### Picking one crystal from films with (11-20) faces by its electron affinity

This search goes through 11 films with (11-20) faces, one at a time, until one shows an electron affinity of 3.620 eV within 0.100 eV. Method: PBE0@PBE in GPAW. These calculations use structures previously relaxed with LDA.

Known band gap of the candidates, taken from earlier calculations:

| candidate | crystal structure | film | band gap (eV) |
|---|---|---|---|
| B3SbAsP(11-20) | P3m1 | 6.8 Å | 1.597 |
| Mg3ZnO4(11-20) | P3m1 | 6.4 Å | 4.929 |
| SnC(11-20) | wurtzite | 7.1 Å, H-capped | 4.268 |
| NaAlSeS(11-20) | R3m | 12.6 Å | 3.689 |
| Cs2ICl(11-20) | R-3m | 10.0 Å | 5.409 |
| AlGaSbAs(11-20) | R3m | 8.3 Å | 1.992 |
| Zn2CdTe3(11-20) | P3m1 | 8.7 Å | 3.268 |
| Si3Ge(11-20) | P3m1 | 9.6 Å, H-capped | 2.553 |
| Mg2ZnCdO4(11-20) | P3m1 | 6.6 Å | 4.048 |
| NaNbO3(11-20) | R3c | 5.4 Å | 5.962 |
| InAlN2(11-20) | P3m1 | 9.8 Å | 2.803 |

In films with (11-20) faces, band gap is a useful guide, since earlier results mostly pair a larger band gap with a smaller electron affinity. B3SbAsP(11-20) is calculated first and gives 4.098 eV. The value lies above the target. A larger band gap is called for, and AlGaSbAs(11-20), at 1.992 eV, gives 3.543 eV. This is the crystal sought, and the search ends.